For TiSiGe (Fdd2), I determine with PW91 calculations in GPAW the share of Ge replaced by Al at which the lattice parameter b comes to 8.8007 Å within 0.0100 Å. I could only run calculations at 0, 25, 50, 75 and 100 %, so the answer is restricted to these settings.

A first calculation at 0 % results in 8.6914 Å.

I began at an extreme of the setting range and obtained a value below the target. That left settings on one side only, and I continued with 50 %, which yielded 8.7959 Å. This is close enough to 8.8007 Å to meet the tolerance, and I stopped there.